### Tuning the band gap of AlInAsP (R3m) by thickness of a film with (11-20) faces

This section determines, by r2SCAN+rVV10 calculations in the unnamed code, the thickness of a film with (11-20) faces that brings the band gap of AlInAsP (R3m) to 2.213 eV within 0.050 eV. Crystal structures were relaxed beforehand with PBEsol. Only the settings 4.1, 8.1, 12.2 and 16.3 Å can be computed.

A first calculation at 12.2 Å returns 1.300 eV.

The value is below the target. To find which way the setting must move, a second run is made at 16.3 Å, which gives 1.174 eV.

The last step went the wrong way, so the next run is at 4.1 Å, on the other side. It gives 2.183 eV.

The result lies within the tolerance, so the search ends here.